### Search over the strain along [100] under uniaxial stress for a target transverse strain of Al2Ga2AsP3 (Pm)

The aim is a transverse strain of 0.34 % for Al2Ga2AsP3 (Pm), within 0.03 %. The strain along [100] under uniaxial stress required is searched for with PBEsol in VASP 6.6.1. No settings other than -1.6, -0.8, +0.8 and +1.6 % were considered in the runs.

The search is started at -0.8 %, which gives 0.16 %.

The result is too low, and a crystal that is stretched in one direction usually shrinks across it. The next setting is therefore -1.6 %, for which 0.32 % is obtained. This result lies within the tolerance, so no further runs are made.